# Finding a crystal with a chosen minimum direct gap among crystals of two elements

The search covers 10 crystals of two elements. Its aim is a minimum direct gap of 4.10 eV, within 0.10 eV. Each step is one calculation with LDA (VWN) in FLEUR MaX-R8.1. The crystal structures had been relaxed beforehand with r2SCAN. For each candidate, the mean atomic mass is known in advance:

| candidate | mean atomic mass (u) |
|---|---|
| BAs (R-3m) | 43 |
| In3Ru (P4_2/mnm) | 111 |
| YN (P6_3/mmc) | 51 |
| NaS (P6_3/mmc) | 28 |
| SiO2 (rutile) | 20 |
| GaN (wurtzite) | 42 |
| Be2C (antifluorite) | 10 |
| LaCl3 (P6_3/m) | 61 |
| AlP (zinc blende) | 29 |
| ZnO (rock salt) | 41 |

Earlier results for crystals of two elements show a trend. Those with a higher mean atomic mass mostly have a smaller minimum direct gap. This guides the choice of candidate.

The calculation for LaCl3 comes first. Its minimum direct gap is 3.76 eV. The result falls short. Next comes YN, with a lower mean atomic mass of 51 u. The calculation gives 0.88 eV. The step to YN went the wrong way. The rule of thumb does not always hold. The mean atomic mass is one factor among others. A result that is too low calls for a lower mean atomic mass. The candidate Be2C has 10 u. It yields 4.04 eV. The crystal matches the target within the tolerance. No further candidates are needed.